For GaN (wurtzite), we search for the biaxial strain in the (0001) plane that gives a Poisson's ratio of 0.2257 within 0.0020. The calculations use PBEsol in Quantum ESPRESSO 7.5. The available settings are 0, +1, +2 and +3 %, and no others.

At 0 %, the first run yields 0.2618. A first result above the target at the outermost setting leaves only one direction open. The search therefore turns to +2 % and finds 0.2376. From a linear estimate through the last two runs, the target lies at about +3.0 %. The closest setting we can use is +3 %, which gives 0.2245. The value falls within the tolerance, and the search concludes here.